# Finding the pressure that gives Ba2TaAlSe6 (P4/mmm) a chosen lattice parameter c

The lattice parameter c of Ba2TaAlSe6 (P4/mmm) is to be brought to 10.1016 Å, within 0.0100 Å, by choosing the pressure. PBE calculations in VASP 6.6.1 are used. Calculations are available only at 0, 1, 2 and 3 GPa.

The first run is made at 0 GPa. The result is 10.3371 Å. The result so far was too high. Since pressure usually shortens the lattice parameters, the next run used 1 GPa. It gave 10.2464 Å. By a linear estimate, the target lies at about 2.6 GPa. The run is made at 3 GPa, the nearest possible setting. It yields 10.1014 Å. This is within the tolerance, and the search ended.